# Matching the film height of PtSnSe4 (single layer) to a target value through the biaxial strain in its plane

For PtSnSe4 (single layer), the biaxial strain in its plane giving a film height of 2.93 Å (within 0.01 Å) is determined by a series of PET-MAD-S 1.6 runs in UPET 0.3.1. No settings other than -2, -1, 0, +1 and +2 % were considered in the runs.

A first run at 0 % gives 3.00 Å. As the result is too high and its dependence on the setting is not yet known, +1 % is tried as a second point. It yields 2.96 Å.

A linear estimate from the last two runs places the target at about +1.7 %, so the nearest available setting, +2 %, is used. It gives 2.93 Å. With this, the tolerance is satisfied. In total, three runs were made.